## Picking a crystal by its minimum direct gap from sheets that contain tellurium

Task: among 12 sheets that contain tellurium, find one with a minimum direct gap of 0.7 eV ± 0.1 eV. Each candidate is calculated separately with PBE+D3(BJ) in GPAW 26.7.0. The mean nearest-neighbour distance of each candidate is known from earlier calculations:

| candidate | form | mean nearest-neighbour distance (Å) |
|---|---|---|
| ZnSnTe2 | single layer | 2.7079 |
| Bi2TeSe2 | parallel, Se over Se | 2.9394 |
| BiSbTe2S | turned 180°, Te over S | 2.9583 |
| Ga5InTe5Se | 2 layers | 2.5799 |
| SbAsTe2Se | single layer | 2.8744 |
| Ga2TeSe | parallel, Se over Te | 2.5176 |
| Mo2TeSe2S | single layer | 2.4934 |
| BiSb7Te12 | single layer | 3.0128 |
| GaIn3Te4 | single layer | 2.7317 |
| In2Sb2Te3Se3 | 2 layers | 2.8175 |
| Bi2Te3 | turned 180°, Te over a deeper Te | 3.0912 |
| ZnPbTeSe | 2 layers | 2.6928 |

Earlier results for sheets that contain tellurium show that those with a larger mean nearest-neighbour distance mostly have a smaller minimum direct gap. This guides the choice of candidates. Starting with Ga2TeSe, the minimum direct gap comes out at 0.9 eV. The value exceeds the target, so the next candidate has a larger mean nearest-neighbour distance. ZnPbTeSe, at 2.6928 Å, gives 1.1 eV. ZnPbTeSe breaks the rule of thumb: its result lies further from the target, so more than the mean nearest-neighbour distance plays a part. Since that is too high, BiSbTe2S, with a larger mean nearest-neighbour distance of 2.9583 Å, is next. Result: 0.6 eV. That is the crystal sought. Search complete after three runs.